**The share of Ge replaced by Si that brings ZrGe3O8 (P2/m) to a chosen mean nearest-neighbour distance**

The goal is to find the share of Ge replaced by Si at which the mean nearest-neighbour distance of ZrGe3O8 (P2/m) comes to 1.9361 Å, give or take 0.0050 Å. The tool for this is MACE-MPA-0, run in MACE 0.3.16. Runs were possible at a fixed set of values, namely 0, 33.3, 66.7 and 100 %.

A first run at 100 % returns 1.8266 Å.

The first run sat at one end of the range of settings, and its result came out too low. That leaves settings on one side only. The next run, at 33.3 %, gives 1.8852 Å.

The value moved toward the target but did not reach it. The next run, at 0 %, goes further. It gives 1.9354 Å.

It lies within the tolerance of the target. No further run is needed.